The task is to find the pressure at which the volume per atom of Si5Ge7 (Cm) reaches 21.24 Å³, within 0.04 Å³. This is answered by calculations with PET-OMAD-S in UPET. Only the settings 0, 1, 2 and 3 GPa are available for the runs.

At 0 GPa, the first calculation yields 21.50 Å³. With the value too high, the choice of the next setting follows from physics: pressure lowers the volume per atom. The run at 2 GPa gives 20.95 Å³. Taking the last two runs and assuming a straight line, the target is expected near 0.9 GPa. The nearest possible setting is 1 GPa, and it gives 21.22 Å³. The result agrees with the target of 21.24 Å³ within the tolerance, so the search is complete after three runs.